Calculations with HSEsol in VASP 6.6.1 are used to determine the biaxial strain in the (0001) plane at which the band gap of ZrSiC2 (P6_3mc) comes to 1.55 eV, within a tolerance of 0.01 eV. Before these calculations, the crystal structures had been relaxed with a different method, namely PBEsol. In answering it, we can draw only on calculations at -2.4, -1.2, 0, +1.2 and +2.4 %, the settings at which runs are possible.

The search opens with a run at +2.4 %, and the result is 1.63 eV.

The first run already used a setting at one end of the available range, and its value came out too high. Only settings on one side of it are therefore left to try, so the search moves on to +1.2 %, which gives 1.55 eV. That is within the tolerance around the target of 1.55 eV, which brings the search to an end.